Goal: among 11 crystals of space group R-3m, find one with a static permittivity of 8.2, within 0.5. Static permittivity is calculated one candidate at a time with PBEsol in VASP 6.6.1.

For each candidate, band gap is already known from earlier calculations:

```
candidate	band gap (eV)
CsLaS2	2.3
CaCN2	3.5
AgHF2	1.4
LiYTe2	0.7
K2SrC2O6	3.9
Ca2SbI	1.0
Li9PN2	1.0
RbBiSe2	1.0
Mg2ZnCdO4	1.8
SrCaF4	6.8
SrHgO2	2.3
```

Earlier results on crystals of space group R-3m show a trend: where band gap is larger, static permittivity is mostly lower. Candidates are chosen with this in mind.

Starting point CsLaS2, result 13.1.

The result is above target, so CaCN2, with a larger band gap of 3.5 eV, is next. It gives 8.1.

Match found after two runs: this is the crystal that was sought.